This search looks for the biaxial strain in the (010) plane at which the in-plane stress of W6Mo (Fmmm) equals 5.3 GPa within 1.0 GPa. Each run is an r2SCAN calculation in VASP 6.6.1. The workflow only runs at a fixed set of settings, so I can choose among -2, -1, +1 and +2 % and no other values.

My first run is at +2 % and gives 9.8 GPa. At this point the result was too high. It is known that more stretching needs more tensile stress, so the next run used +1 % and gave 5.2 GPa. With that, the target is met and no further runs are needed. By interpolation between runs, the setting for exactly 5.3 GPa is about +1.02 %.